We look for the strain along [010] under uniaxial stress at which AlInO3 (Cc) has a minimum direct gap of 2.437 eV, within 0.004 eV. The runs use revPBE in Quantum ESPRESSO 7.5. All crystal structures had been relaxed with PBE before these calculations. The available settings are -1.5, 0, +1.5 and +3 %. No other settings can be run.

At 0 %, the first run gives 2.416 eV. The result is below the target. A single run cannot tell the direction, so the next one is at +1.5 %. It gives 2.387 eV. A linear estimate from the last two runs points to about -1.1 %. We run the nearest setting, -1.5 %, and get 2.437 eV. That is close enough to 2.437 eV. The search stops after three runs.

The runs appear below in the order in which they were done.

| strain (%) | minimum direct gap (eV) |
|---|---|
| 0 | 2.416 |
| 1.5 | 2.387 |
| -1.5 | 2.437 |